### Search over the biaxial strain in the (001) plane for a target mean nearest-neighbour distance of SnO2 (rutile)

This search looked for the biaxial strain in the (001) plane that gave SnO2 (rutile) a mean nearest-neighbour distance of 2.0093 Å, within 0.0010 Å. The mean nearest-neighbour distance was calculated with rigid-ion Morse, using LAMMPS 22 Jul 2025. Because runs were possible at -1.5, -1, -0.5 and 0 % only, the search was restricted to this set of settings.

The search began at 0 %, with a result of 2.0393 Å.

At this point the value was too high. From physics, stretching a crystal usually moves its atoms apart. Following this, -1 % was run next and gave 2.0195 Å.

From a straight line through the two most recent runs, the target lay at about -1.52 %. The next run was made at -1.5 %, the nearest available setting, and gave 2.0099 Å.

This was within the tolerance of the target, so the search ended.